### Setting the shear modulus of ScN (rock salt) by varying the share of Sc replaced by In

The question is this. At which share of Sc replaced by In does the shear modulus of ScN (rock salt) reach 149 GPa, within 3 GPa? Calculations with LDA in SIESTA will answer it. Runs are possible at 0, 25, 50, 75 and 100 %, and at no other setting.

The first setting is 75 %. It gives 111 GPa. So far the value is too low. To learn which way to go, we calculate at 50 % as well. This gives 124 GPa. A linear estimate from the last two results points to about 2 %. We take the closest setting, 0 %, and obtain 177 GPa. The last two runs define a straight line. It meets the target at roughly 26 %. The closest setting available is 25 %, with a result of 149 GPa. This lies within the tolerance of the target, so the search ends.